I am looking for a crystal among 15 crystals of three elements whose minimum direct gap is 1.332 eV, within 0.200 eV. Each candidate is calculated in turn with HSE06+D3(BJ) in VASP 6.6.1. The crystal structures had been relaxed with PBEsol before these calculations. The mean atomic mass of each candidate is already known and is listed below.

```
candidate  structure  mean atomic mass (u)
Al4GaSb5        Imm2                    79
Zn2TeSe       Pmn2_1                    84
MgSiN2          P3m1                    20
Al2AsP          P3m1                    40
Mg2SeS          P3m1                    40
Na3AsSe4       I-43m                    57
AgSbSe2         P3m1                    97
LaAlO3          R-3c                    43
SnPbC2         P-4m2                    87
Al3InAs4         R3m                    62
CdGeO3          R-3c                    47
Al2Ga3Sb5       Imm2                    87
Ga2AsP           R3m                    61
Cd2SeS          P3m1                    84
SrCaO2         P-6m2                    40
```

Among crystals of three elements, the mean atomic mass and the minimum direct gap have mostly moved in opposite directions in earlier results: where the mean atomic mass is higher, the minimum direct gap is usually smaller. The search uses this as a guide. The first candidate is Al4GaSb5, and its minimum direct gap comes out as 1.865 eV. Above target. The next choice is Al2Ga3Sb5, with a higher mean atomic mass of 87 u, giving 1.328 eV. The search is complete after two runs, since this crystal is the one that was looked for.